### Tuning the basal-plane lattice thermal conductivity at 300 K of Al2O3 (R-3c) by pressure

The aim is to find the pressure that brings the basal-plane lattice thermal conductivity at 300 K of Al2O3 (R-3c) to 41.6 W/(m K), to within 0.4 W/(m K). Calculations use PBEsol in GPAW. Only the settings 0, 2, 4 and 6 GPa are available for runs.

We start at 0 GPa and obtain 34.0 W/(m K).

Since the opening run used a limiting setting and its value was too low, only one side is left to try. Running 2 GPa next gives 36.5 W/(m K).

From a straight line through the two latest results, the target should lie near 6.1 GPa. The closest setting, 6 GPa, gives 41.5 W/(m K).

That is close enough to the target of 41.6 W/(m K), and the search stops here.